## Target longitudinal speed of sound across crystals that contain nitrogen

Target: a longitudinal speed of sound of 9.843 km/s, within 0.200 km/s. Candidates: 10 crystals that contain nitrogen. Method: RPBE in VASP, one candidate per run. Each candidate's mean atomic mass is known in advance and listed below.

| candidate | mean atomic mass (u) |
|---|---|
| ScN (rock salt) | 29.5 |
| HfN (rock salt) | 96.2 |
| CrN (rock salt) | 33.0 |
| TiN (rock salt) | 30.9 |
| ZrN (rock salt) | 52.6 |
| WPN (P3m1) | 76.3 |
| Sc3AlN4 (Pm-3m) | 27.2 |
| ScAl3N4 (Pm-3m) | 22.7 |
| AlN (rock salt) | 20.5 |
| WN2 (P-6m2) | 70.6 |

In earlier results for crystals that contain nitrogen, those with a higher mean atomic mass mostly have a lower longitudinal speed of sound. The choice of candidate follows this trend.

The search starts with ScN, which gives 9.576 km/s. Below the target. Next is Sc3AlN4, whose mean atomic mass is lower at 27.2 u, giving 9.825 km/s. This crystal fits the target, and no further candidates are needed.